# Selecting by linear thermal expansion coefficient at 300 K from a set of crystals that contain silicon

Calculations with PET-OMAD-S in UPET, one candidate at a time, are used to find which of 13 crystals that contain silicon has a linear thermal expansion coefficient at 300 K of 4.51 ×10⁻⁶/K, within 0.20 ×10⁻⁶/K.

For each candidate, the formation energy is available from earlier calculations, as listed here.

| candidate | structure | formation energy (eV/atom) |
|---|---|---|
| SiGe2Pb | P-4m2 | 0.208 |
| SiSn | P3m1 | 0.141 |
| SiGe | R-3m | 0.010 |
| ScSi | Cmcm | -0.914 |
| CaRh2Si2 | I4/mmm | -1.022 |
| ZrSiSe | P4/nmm | -1.186 |
| HfPdSi | Pnma | -1.023 |
| HfRuSi | Pnma | -0.937 |
| Si5C | P3m1 | 0.237 |
| RuMoSi | half-Heusler | -0.213 |
| SrSi | Cmcm | -0.518 |
| TiPtSi | Pnma | -1.073 |
| Si4Ge3C | P-43m | 0.164 |

For crystals that contain silicon, earlier results suggest that the linear thermal expansion coefficient at 300 K tends to be smaller when the formation energy is higher. We let this guide the search.

1. For the first candidate, Si5C, we obtain a linear thermal expansion coefficient at 300 K of 3.03 ×10⁻⁶/K.
2. This is too low, so we turn to a crystal with a lower formation energy: SiGe, with 0.010 eV/atom. It gives 4.40 ×10⁻⁶/K.

This crystal meets the requirement, and we stop here after two runs.